**Finding the strain along [100] under uniaxial stress at which Al2Ga2BiAs3 (Pm) reaches a given volume per atom**

Calculations with RPBE in SIESTA are used to find the strain along [100] under uniaxial stress that brings the volume per atom of Al2Ga2BiAs3 (Pm) to 26.94 Å³, within 0.01 Å³. Calculations are available only at the following settings: -1, -0.5, 0, +0.5 and +1 %.

The run at 0 % comes first and gives 27.05 Å³. It is known that stretching a crystal usually gives it more volume. As the value is too high, the search moves to -0.5 % and obtains 26.97 Å³. The direction was right and the distance too short. At -1 %, the value is 26.90 Å³. Neither -1 % nor -0.5 % gives a result within the tolerance, although the target of 26.94 Å³ lies between their results and no setting exists between them. The closer of the two is -0.5 %, with 26.97 Å³. Linear interpolation puts the target near -0.71 %.